The biaxial strain in the (11-20) plane at which the density of GaInAsN (P3m1) equals 6.06 g/cm³ within 0.01 g/cm³ is sought. Calculations are carried out with PBEsol in VASP. The available settings are limited to -1, -0.5, 0, +0.5 and +1 %, and no runs are possible at other values.

The first run is made at 0 % and gives 6.02 g/cm³. The next setting is -1 %, since the value so far is too low and stretching a crystal usually lowers its density. The run with -1 % returns 6.09 g/cm³. A straight line through the last two runs reaches the target at about -0.57 %. The nearest available setting, -0.5 %, is used next and gives 6.06 g/cm³. With this result inside the tolerance, the search is complete after three runs.